Which biaxial strain in the (10-10) plane yields a volume per atom of 23.3 Å³ (within 0.1 Å³) for ZnHgSeS (P3m1)? We answer with vdW-DF-C09 calculations in SIESTA. Runs are possible at -4.5, -3, -1.5 and 0 %, and at no other setting.

We start at 0 % and obtain 23.8 Å³. We know that stretching a crystal usually gives it more volume. With the current value too high, this points to -3 %, which yields 23.3 Å³. That is close enough to the target 23.3 Å³, and the search ends. It takes two runs in total.